### Searching among crystals of two elements for a crystal with a chosen maximum zone-centre phonon frequency without LO shift

This search looks among 12 crystals of two elements for a maximum zone-centre phonon frequency without LO shift of 233.5 cm⁻¹ within 30.0 cm⁻¹. Each candidate is calculated in turn with HISS in the unnamed plane-wave code. Listed here is mean nearest-neighbour distance for the candidates, as found in earlier calculations.

| candidate | structure | mean nearest-neighbour distance (Å) |
|---|---|---|
| Nb2O5 | C2/m | 1.8380 |
| NiSi2 | fluorite | 2.3157 |
| Cu3Sn | Pmmn | 2.6619 |
| NiSn | CsCl type | 2.7177 |
| In2Au | antifluorite | 2.8362 |
| HgS | rock salt | 2.7433 |
| TiS2 | rutile | 2.3482 |
| PtMo | Pmma | 2.6999 |
| TiS | NiAs type | 2.4503 |
| Al2Co | antifluorite | 2.4096 |
| TiO2 | P4_2/mnm | 1.9328 |
| MgZr3 | I4/mmm | 3.1391 |

Guiding the choice is a rule from earlier results for crystals of two elements: as mean nearest-neighbour distance rises, maximum zone-centre phonon frequency without LO shift mostly falls. The search begins with TiS, which gives 355.8 cm⁻¹. Too high. Next is Cu3Sn, whose mean nearest-neighbour distance of 2.6619 Å is larger, with a result of 210.5 cm⁻¹. That matches 233.5 cm⁻¹ closely enough, so the search stops after two runs.